For B6PN5 (Cm), the aim is an in-plane stress of 15.9 GPa, within 2.0 GPa, and the biaxial strain in the (010) plane needed for it is sought through calculations with r2SCAN in the unnamed plane-wave code. Runs could be performed at -2, -1, +1 and +2 % and at no other settings.

The first run, at +1 %, gives 8.1 GPa. Here the value was too low, and more stretching needs more tensile stress. The next setting chosen on that basis was +2 %, giving 15.4 GPa. The result falls within the tolerance, which concluded the search.